Choosing the biaxial strain in the (0001) plane that gives PdPt3Se8 (R-3) a wanted volume per atom

The task is to find the biaxial strain in the (0001) plane that gives PdPt3Se8 (R-3) a volume per atom of 20.193 Å³. The result may differ from the target by 0.020 Å³. Each run uses r2SCAN in VASP. Calculations are available only at 0, +0.8, +1.6 and +2.4 %.

The first run is at 0 %. It gives 19.791 Å³. The last value was too low. It is known that stretching a crystal usually gives it more volume. We therefore try +1.6 %. With this setting the result is 20.060 Å³. A straight line through the last two runs reaches the target at about +2.39 %. The nearest available setting is +2.4 %. It gives 20.194 Å³. That meets the target of 20.193 Å³. No further runs are needed.